We search 10 crystals that contain selenium for a density of 6.560 g/cm³, allowing a deviation of 0.100 g/cm³. The calculations, one candidate at a time, use PET-OMat-S in UPET 0.3.1.

The mean atomic mass of every candidate is known in advance and is given in the following table.

```
candidate            mean atomic mass (u)
YAuSe2 (P3m1)                         111
Hg3Te2Se (C222_1)                     156
Ga3SbTe5Se (Cm)                       105
Pb4Te2SeS (P2/m)                      149
Ga2In2Te3Se (Fmm2)                    104
MnGaSe2I (P2/m)                        82
Co2Pd2Te2SeS (P3m1)                    87
In4TeSeS4 (P1)                         79
Pb7Te6Se (C2/m)                       164
BaCd3Se4 (Pm-3m)                       99
```

For crystals that contain selenium, earlier results suggest that a higher mean atomic mass mostly goes with a higher density. This trend helps us decide which candidate to try next.

The first candidate is Ga2In2Te3Se, and the calculation gives 5.678 g/cm³.

Since we are below the target, the next candidate should have a higher mean atomic mass. We choose Ga3SbTe5Se, whose mean atomic mass is 105 u, and get 5.511 g/cm³.

The rule of thumb fails for Ga3SbTe5Se, whose result lies further from the target than before. The mean atomic mass alone does not settle the matter, and we carry on. Since we are below the target, the next candidate should have a higher mean atomic mass. We choose Pb4Te2SeS, whose mean atomic mass is 149 u, and get 7.781 g/cm³.

Because the value is above the target, we look for a lower mean atomic mass and take YAuSe2 (111 u). Its result is 6.577 g/cm³.

The search among the crystals is complete, since this one meets the target of 6.560 g/cm³.